Which share of C replaced by Si brings the lattice parameter c of C (P6_3/mmc) to 8.425 Å, within 0.200 Å? The answer is sought with MACE-MPA-0 in MACE. Calculations are available only at the following settings: 0, 37.5, 62.5, 87.5 and 100 %.

The first run, at 62.5 %, gives 11.591 Å.

Since the result is too high and one run cannot tell the direction, a second run follows at 87.5 %. It gives 12.242 Å.

Since the last step led away from the target, we turn to 0 % and obtain 8.340 Å.

Here the result meets the tolerance, and the search ends.

Exactly 8.425 Å would follow at about 1.6 %, interpolated between the runs.